Question: which of the 10 crystals that contain silicon has a mean nearest-neighbour distance of 1.7954 Å, within 0.0300 Å? The mean nearest-neighbour distance is calculated with PET-MAD-S 1.6 in UPET 0.3.1, one candidate at a time.

The mean atomic mass of each candidate is already known:

\begin{tabular}{lr}
\hline
candidate & mean atomic mass (u) \\
\hline
MgZn3Si4N8 (P1) & 27.8 \\
PdPtSi2 (Cc) & 89.4 \\
Ti2Ta2Si3Ge (Pm) & 76.8 \\
Si5Sn2C3 (Imm2) & 41.4 \\
TaVSiC (R3m) & 68.0 \\
SiO2 (I4\_1/amd) & 20.0 \\
Si3Sn5 (Cm) & 84.7 \\
SiSn7 (P3m1) & 107.4 \\
Si2PbN4 (Pm) & 45.6 \\
Si7Ge2Sn7 (P3m1) & 73.3 \\
\hline
\end{tabular}

The choice is guided by earlier results for crystals that contain silicon, in which those with a higher mean atomic mass mostly also have a larger mean nearest-neighbour distance.

For Ti2Ta2Si3Ge, the first candidate, the mean nearest-neighbour distance is 2.5560 Å. The result exceeds the target. Next: SiO2, whose mean atomic mass is lower (20.0 u). Result: 1.7555 Å. A straight line through the last two results puts the target at a mean atomic mass of about 22.8 u. Nearest among those left: MgZn3Si4N8 (27.8 u), which gives 1.8151 Å. This meets the target of 1.7954 Å, so the search ends with this crystal.